**Biaxial strain in the (10-10) plane as a control on the strain normal to the plane of WMoB4 (R-3m)**

The aim here is to find the biaxial strain in the (10-10) plane at which WMoB4 (R-3m) attains a strain normal to the plane of 0.626 %, to within 0.080 %. The strain normal to the plane is computed with PBEsol in Quantum ESPRESSO 7.5. It should be kept in mind that the calculations were restricted to -1.5, -0.75, +0.75 and +1.5 %.

Starting at +0.75 %, the result is -0.390 %. The current value is too low, and the physics offers a clear guide here: a crystal that is stretched in a plane usually gets thinner across it. Following this, the search turns to -0.75 %, where the value is 0.402 %. A linear estimate from the last two results places the target near -1.17 %. We therefore run at -1.5 %, the closest available setting, and obtain 0.820 %. No available setting meets the target of 0.626 % within the tolerance. The results for the neighbouring settings -1.5 % and -0.75 % bracket it, but both miss. Of the two, -1.5 % comes closest, giving 0.820 %, and linear interpolation places the target at roughly -1.15 %.

The table below lists every run described above, in the order in which it was carried out.

| strain (%) | normal strain (%) |
|---|---|
| 0.75 | -0.390 |
| -0.75 | 0.402 |
| -1.5 | 0.820 |